**Finding the pressure at which ScGaIn2N4 (P3m1) reaches a target lattice parameter a**

The question is at which pressure the lattice parameter a of ScGaIn2N4 (P3m1) reaches 3.417 Å, within 0.004 Å. This can be answered with calculations using PBE in VASP 6.6.1. Only the following settings can be run: 0, 2.5, 5, 7.5 and 10 GPa.

The first run, at 0 GPa, gives 3.477 Å.
So far the result is too high, and because pressure usually shortens the lattice parameters, the search moves to 2.5 GPa. That run gives 3.456 Å.
From a straight line through the two most recent results, the target should be at about 7.1 GPa. The run at 7.5 GPa, as close as possible to that, gives 3.418 Å.
That falls within the tolerance around the target, which ends the search.